Here it is shown how one of 15 tin-doped crystals can be found with a substitution energy within 0.2 eV of 3.5 eV. Each calculation is made with PBEsol in VASP and covers a single candidate.

The distance to the site's neighbours of each candidate is known from earlier calculations and is listed in the following table.

| candidate | crystal structure | defect | mean distance to neighbours (Å) |
|---|---|---|---|
| Sc2Ga2InN5 | R3m | Sn-doped, cell of 40 atoms | 2.198 |
| InPd | R-3m | Sn-doped, cell of 32 atoms | 2.945 |
| GaInO3 | R32 | Sn-doped, cell of 40 atoms | 2.112 |
| Zr5Pb3 | P6_3/mcm | Sn-doped, cell of 32 atoms | 3.081 |
| Mg16ScAl12 | I-43m | Sn-doped, cell of 29 atoms | 3.273 |
| SiGe2Pb | R3m | Sn-doped, cell of 28 atoms | 2.604 |
| In3SbAs2 | I-4m2 | Sn-doped, cell of 30 atoms | 2.761 |
| Cu3AsSe4 | I-42m | Sn-doped, cell of 32 atoms | 2.572 |
| Al2GaP3 | C222 | Sn-doped, cell of 24 atoms | 2.536 |
| Sc5InN6 | P2/m | Sn-doped, cell of 24 atoms | 2.237 |
| V2AlC | P6_3/mmc | Sn-doped, cell of 32 atoms | 2.827 |
| Sc3In | Cu3Au type | Sn-doped, cell of 32 atoms | 3.142 |
| K2BaMgP2O8 | P-3m1 | Sn-doped, cell of 42 atoms | 1.941 |
| Al2InAsP2 | Imm2 | Sn-doped, cell of 30 atoms | 2.609 |
| Sc2AlInN4 | Pmm2 | Sn-doped, cell of 32 atoms | 2.239 |

From earlier results it is known that, for tin-doped crystals, the substitution energy is mostly lower when the distance to the site's neighbours is larger. This rule, which is limited to tin-doped crystals, is followed here.

The search is started with Sn-doped Al2GaP3. Its substitution energy comes out as 1.9 eV. The value is too low. The next candidate is therefore Sn-doped Sc2AlInN4, whose distance to the site's neighbours of 2.239 Å is smaller, and 3.4 eV is found for it. This result lies within the tolerance, and the search among the crystals is stopped here after two runs.